Which of 11 crystals that contain gallium has a formation energy of 0.3049 eV/atom within 0.0600 eV/atom? Candidates are calculated one after the other with r2SCAN in VASP 6.6.1.

Values of mean nearest-neighbour distance for each candidate, from earlier calculations, are listed below.

```
candidate          mean nearest-neighbour distance (Å)
GaAl3N4 (Pm)                                     1.893
Ga4InAg3S8 (P4/m)                                2.418
Ga5Sb4P (P4/mmm)                                 2.944
Al3GaPN3 (P1)                                    1.960
Ga2AsN3 (R3)                                     1.949
GaCuRe2 (P4/mmm)                                 2.583
GaHO2 (R-3m)                                     1.982
GaIn5As3P3 (Cm)                                  2.520
Ta3Nb3Ga4 (Amm2)                                 2.567
Al2GaInAs2P2 (Cm)                                2.431
ScGaN2 (C2/m)                                    2.139
```

Among crystals that contain gallium, a larger mean nearest-neighbour distance has mostly been found together with a higher formation energy in earlier results. This trend is used to select candidates.

1. The first candidate is Ta3Nb3Ga4. Its formation energy comes out as -0.3862 eV/atom.
2. Since the value is below the target, Ga5Sb4P is chosen next for its larger mean nearest-neighbour distance of 2.944 Å. It yields 0.2916 eV/atom.

The crystal therefore matches the target, and no further candidates are needed.